We want to find the pressure at which InCu3PdBi (P-6m2) has a mean nearest-neighbour distance of 2.5775 Å, with a tolerance of 0.0010 Å. To do this, we run r2SCAN calculations in VASP at several settings. Runs were not possible at arbitrary settings. We could use 0, 2, 4 and 8 GPa and no others.

To start, we try 0 GPa, which gives 2.6027 Å.

The result so far is too high. Since pressure usually brings the atoms closer together, the next setting should lie on the side that corrects this, so we ran 2 GPa, which gave 2.5977 Å.

Assuming the result changes linearly through the last two runs, the target lies at about 10.1 GPa. Using the nearest possible setting, 8 GPa, we obtain 2.5782 Å.

This meets the target: at 8 GPa, the value is 2.5782 Å. The search took three runs.